Screening of crystals that contain bismuth for a target maximum zone-centre phonon frequency without LO shift

The task is to find, among 15 crystals that contain bismuth, one whose maximum zone-centre phonon frequency without LO shift equals 174.83 cm⁻¹ within 10.00 cm⁻¹. Each candidate is calculated in turn with VASP at the r2SCAN level. Each candidate is listed with its mean atomic mass, which is known beforehand.

| candidate | structure | mean atomic mass (u) |
|---|---|---|
| NiBi | NiAs type | 134 |
| CaBi3 | Cu3Au type | 167 |
| RbBiF4 | R-3m | 62 |
| InBi | zinc blende | 162 |
| InBi | wurtzite | 162 |
| Ba2BiPO6 | Fm-3m | 61 |
| CuAgPdBi | F-43m | 122 |
| PtBi | NiAs type | 202 |
| Al2InBi3 | P3m1 | 133 |
| BaAgBi | P6_3/mmc | 151 |
| TlBiS2 | R-3m | 119 |
| Bi2SeO2 | I4/mmm | 106 |
| KMgBi | P4/nmm | 91 |
| MgNiBi | half-Heusler | 97 |
| PdBi | NiAs type | 158 |

Earlier results for crystals that contain bismuth show that a higher mean atomic mass mostly goes with a lower maximum zone-centre phonon frequency without LO shift. This is used to guide the choice of candidates.

The first candidate is Ba2BiPO6, and its maximum zone-centre phonon frequency without LO shift comes out as 740.05 cm⁻¹. Since the result is too high, a higher mean atomic mass is required. The candidate PtBi (202 u) gives 165.61 cm⁻¹. This crystal is accordingly taken as the one that was looked for, and no further crystals are examined.